Here is how I found the biaxial strain in the (0001) plane at which Ni6As2P (P-6) has a mean nearest-neighbour distance of 2.2808 Å, to within 0.0008 Å. All runs were done with PBEsol in VASP. Bear in mind that the calculations can be set up at 0, +0.75, +1.5 and +2.25 % and at no other settings.

At 0 %, the first calculation came out at 2.2700 Å.

Since the value was too low and stretching a crystal usually moves its atoms apart, the sensible next step was +1.5 %. It gave 2.2807 Å.

Since this lies within the tolerance, the search was complete after two runs.